# Screening of crystals that contain tin for a chosen mean nearest-neighbour distance

Among 13 crystals that contain tin, one with a mean nearest-neighbour distance of 1.898 Å, within 0.030 Å, was sought by calculating candidates in sequence with the unnamed code and r2SCAN+D3(BJ)-ATM.

For all candidates the mean atomic mass is known beforehand, as shown here.

```json
[
  {"candidate": "TiSn3O8 (C222)", "mean atomic mass (u)": 44.3},
  {"candidate": "Cu2AgSn (P-6m2)", "mean atomic mass (u)": 88.4},
  {"candidate": "MgZn3Sn2O8 (R-3m)", "mean atomic mass (u)": 41.8},
  {"candidate": "W2MoSnS8 (Pmm2)", "mean atomic mass (u)": 69.9},
  {"candidate": "HfSnS4 (P2/m)", "mean atomic mass (u)": 70.9},
  {"candidate": "Zn3CdSiSnO8 (R3m)", "mean atomic mass (u)": 41.7},
  {"candidate": "Sr2HfSnO6 (Fm-3m)", "mean atomic mass (u)": 56.8},
  {"candidate": "GeSn3S8 (I-42m)", "mean atomic mass (u)": 57.1},
  {"candidate": "ZnAg2SnS4 (Pmn2_1)", "mean atomic mass (u)": 66.0},
  {"candidate": "Si5SnC6 (P3m1)", "mean atomic mass (u)": 27.6},
  {"candidate": "W3SnS8 (Imm2)", "mean atomic mass (u)": 77.2},
  {"candidate": "CdSnAsP (R3m)", "mean atomic mass (u)": 84.3},
  {"candidate": "ZnSn3O4 (Fmm2)", "mean atomic mass (u)": 60.7}
]
```

Earlier results show a tendency among crystals that contain tin: a higher mean atomic mass mostly goes with a larger mean nearest-neighbour distance. This served as a guide for the choice. A first calculation for ZnSn3O4 gave 2.063 Å. This is too high, so I turned to a crystal with a lower mean atomic mass: TiSn3O8, whose mean atomic mass is 44.3 u. It gave 1.997 Å. With the result too high, a lower mean atomic mass was called for, and Zn3CdSiSnO8 (41.7 u) came next, giving 1.886 Å. Its value matches the target of 1.898 Å within the tolerance, so this is the crystal I was looking for.